At what volume per atom does the pressure of GaAs (zinc blende) reach -1.3 GPa, to within 0.2 GPa? This is answered with a series of r2SCAN+D4 calculations in VASP. Calculations can be carried out only at 21.564, 22.014, 22.463, 22.591 and 22.912 Å³, so any answer is restricted to these settings.

Starting at 22.463 Å³ gives a value of 0.1 GPa. At this point the result is too high. It is known that a smaller volume means a higher pressure, so the search moves to 22.591 Å³, obtaining -0.3 GPa. A straight line through the last two runs reaches the target at about 22.91 Å³. The nearest available setting is 22.912 Å³, which gives -1.3 GPa. As this falls within the tolerance, the search is complete after three runs.